Finding a crystal with a wanted mean nearest-neighbour distance among crystals that contain oxygen

The question here is which of 9 crystals that contain oxygen has a mean nearest-neighbour distance of 1.9592 Å, within 0.0200 Å. The mean nearest-neighbour distance is calculated one candidate at a time with PBEsol in VASP. The following table gives the mean atomic mass of all candidates, which is known beforehand.

| candidate | structure | mean atomic mass (u) |
|---|---|---|
| Nd2NiSnO6 | P4/mmm | 56 |
| Sc3BiS2O4 | Amm2 | 47 |
| Zn3Ga2O6 | R3m | 39 |
| BaNa2SnO4 | C2/m | 46 |
| LiAg7O4 | C2/m | 69 |
| Sr2HfSnO6 | P4/mmm | 57 |
| LiAgCO3 | Cc | 29 |
| Zr3SnO4F6 | Fm-3m | 41 |
| CaSi2O5 | C2/c | 22 |

Among crystals that contain oxygen, a higher mean atomic mass has mostly been found together with a larger mean nearest-neighbour distance in earlier results, so this helped decide which candidate to try next. The first calculation is for Sr2HfSnO6 and gives 2.2019 Å. The value is too high. The next choice is therefore Zr3SnO4F6, which has a lower mean atomic mass of 41 u, and its result is 2.1754 Å. The result lies above the target, so LiAgCO3 is tried next, as its mean atomic mass is lower (29 u). It gives 1.5538 Å. The last two results give a straight line. The target lies at a mean atomic mass of about 37 u. Of the candidates left, Zn3Ga2O6 is closest (39 u). It gives 1.9535 Å. This matches the target of 1.9592 Å within the tolerance, so the search among the crystals ends here.